The task was to find the pressure at which the lattice parameter c of HfSnO4 (P-4m2) reached 5.2503 Å, within 0.0070 Å. This was answered with calculations using PBEsol in GPAW 26.7.0. Only the settings 0, 3, 6, 9 and 12 GPa were accessible to the calculations.

A first run was made at 0 GPa. It gave 5.2951 Å. The value at that point was too high. Since pressure usually shortens the lattice parameters, the next run used 6 GPa, which gave 5.2139 Å.

A straight line through the last two runs reached the target at about 3.3 GPa. The nearest available setting was 3 GPa, which gave 5.2521 Å. This was close enough to the target, and we stopped the search at that point.